At which thickness of a film with (11-20) faces does the electron affinity of InN (wurtzite) come to 4.879 eV, within 0.004 eV? I used PBEsol calculations in Quantum ESPRESSO to find out. Calculations are possible at 5.3, 7.1, 8.8 and 10.6 Å only, and at no other setting.

The first run, at 5.3 Å, gives 4.866 eV.

The first run was at an extreme setting and gave a value that was too low. Only settings on one side of it remain, so I continued with 7.1 Å, which gives 4.877 eV. The result meets the target of 4.879 eV within the tolerance, so the search ends after two runs.